Our goal here is a minimum direct gap of 0.84 eV for Cu2O (Pn-3m), within 0.01 eV. We vary the pressure and calculate each setting with r2SCAN in VASP. The settings we can actually compute are 0, 4, 8 and 16 GPa, and that is the full list.

We start at 16 GPa and get 1.02 eV.

Starting at an end of the range, we get a value that is too high. That leaves one direction to search in. 8 GPa comes next and gives 0.90 eV.

The linear estimate from the last two runs puts the target at about 4.0 GPa. So we go to 4 GPa, the nearest setting we have, which gives 0.84 eV.

That is within the tolerance, so we stop here after three runs.